Finding the strain along [100] under uniaxial stress that gives YScIn2N4 (Pmm2) a target density

The aim of this search is to find the strain along [100] under uniaxial stress at which the density of YScIn2N4 (Pmm2) reaches 6.706 g/cm³, within 0.004 g/cm³. Each run is an optB86b-vdW calculation in VASP 6.6.1. Only the settings -0.8, 0, +0.8 and +1.6 % can be computed.

At 0 %, the first calculation gives 6.762 g/cm³.

The next setting follows from the fact that stretching a crystal usually lowers its density. Since the value so far is too high, the run is made at +1.6 %, and the result is 6.703 g/cm³.

With this result inside the tolerance, the workflow stops, having used two runs in total.

If the results are interpolated, the setting for exactly 6.706 g/cm³ comes out at about +1.519 %.